The aim is to identify, among 10 sheets that contain sulfur, a crystal whose ionisation energy is 5.64 eV within 0.05 eV. Candidates are calculated sequentially with LDA, using VASP. Structural relaxation preceded the calculations and was carried out with r2SCAN+D3(BJ). Earlier calculations give the following values of band gap for the candidates.

| candidate | form | band gap (eV) |
|---|---|---|
| ZrSn2S6 | 2 layers | 0.8 |
| HfTiS4 | 2 layers | 0.3 |
| Zr3Se2S4 | single layer | 0.8 |
| Mo2TeS3 | single layer | 1.4 |
| MoSeS | 3 layers | 1.0 |
| Hf3TiS8 | single layer | 0.7 |
| ZrHf2TiS8 | 3 layers | 0.5 |
| HfSn3S8 | 3 layers | 0.7 |
| WSeS | single layer | 1.7 |
| SnSeS | single layer | 0.9 |

For sheets that contain sulfur, earlier results indicate that the ionisation energy is mostly lower where the band gap is larger. This trend is used to select the next candidate.

The first candidate is HfTiS4, with a calculated ionisation energy of 6.22 eV. With the value too high, the next choice is ZrSn2S6, whose band gap of 0.8 eV is larger. The calculation gives 6.76 eV. Against the rule of thumb, ZrSn2S6 lies further from the target than the previous candidate. The band gap is therefore not the only factor, and the search goes on. As the result lies above the target, WSeS is chosen next for its larger band gap of 1.7 eV. It yields 5.64 eV. WSeS meets the target with 5.64 eV, after three runs.